The task is to find the biaxial strain in the (001) plane at which the density of Rb2InCuCl6 (Fm-3m) reaches 3.790 g/cm³, within 0.007 g/cm³. Calculations with PBEsol in VASP answer this. Calculations are available only at -2.4, -1.2, 0, +1.2 and +2.4 %.

The starting point is 0 %. There the value is 3.728 g/cm³.

A result that is too low calls for a change of setting. The change is chosen because stretching a crystal usually lowers its density. -2.4 % is taken next. It yields 3.789 g/cm³. This value is close enough to the target. The search is complete.